For Si2Ge3SnN8 (Pm), the shear strain between [010] and [001] giving an effective hole mass of 1.40 mₑ within 0.01 mₑ is located with PBE calculations in CP2K 2026.2. The settings available for runs are limited to 0, +1.5, +3 and +4.5 %.

A first run is made at 0 %, giving 1.44 mₑ. The opening run at the outermost setting gave too high a value. The search was accordingly continued on the only side left, with +3 %, for which 1.42 mₑ was obtained. The direction was right, but the change was too small. At +4.5 %, further on, 1.35 mₑ is obtained. The search ends without a match. The results for +3 % and +4.5 %, which are adjacent settings, bracket 1.40 mₑ, yet both fall outside the tolerance. +3 % comes closest, at 1.42 mₑ. Linear interpolation places the target at roughly +3.4 %.

The runs are summarised in the following table, in order of execution.

| strain (%) | hole mass (mₑ) |
|---|---|
| 0 | 1.44 |
| 3 | 1.42 |
| 4.5 | 1.35 |